# Screening crystals that contain germanium for a given minimum direct gap

This section searches 9 crystals that contain germanium for a crystal with a minimum direct gap of 0.716 eV, allowing a deviation of 0.100 eV. Calculations with r2SCAN in VASP are carried out for one candidate after another. The crystal structures were relaxed beforehand with a different method, PBEsol. Before the search, the mean atomic mass of all candidates is known. The values are given below.

| candidate | structure | mean atomic mass (u) |
|---|---|---|
| Y3Ge6N11 | P4bm | 42.8 |
| Cs2GeSnI6 | P4/m | 121.9 |
| Cu2HgGeS4 | I-42m | 66.1 |
| Hf2GeO6 | P-3m1 | 58.4 |
| CaMgGe2O6 | R-3 | 30.6 |
| HfTiSiGeO8 | Imm2 | 37.9 |
| ZrGeO4 | I-4m2 | 38.0 |
| SiGe2SnO8 | C2/m | 35.0 |
| Ge2SnO6 | C222 | 40.0 |

Earlier results for crystals that contain germanium show that those with a higher mean atomic mass mostly have a smaller minimum direct gap. This guides the choice of candidates.

The search begins with Cs2GeSnI6, and the calculation gives 0.274 eV. Because the last result is too low, the search moves to a crystal with a lower mean atomic mass, namely Hf2GeO6 (58.4 u). The result is 2.805 eV. The value exceeds the target. The next choice is Cu2HgGeS4, which has a higher mean atomic mass of 66.1 u, and the calculation gives 0.348 eV. The search ended without a match. Judging from the results so far and the rule that guided the search, the sought crystal should have a mean atomic mass between 58.4 u and 66.1 u, but none of the untried candidates falls in that range. The closest result, 0.348 eV, belonged to Cu2HgGeS4.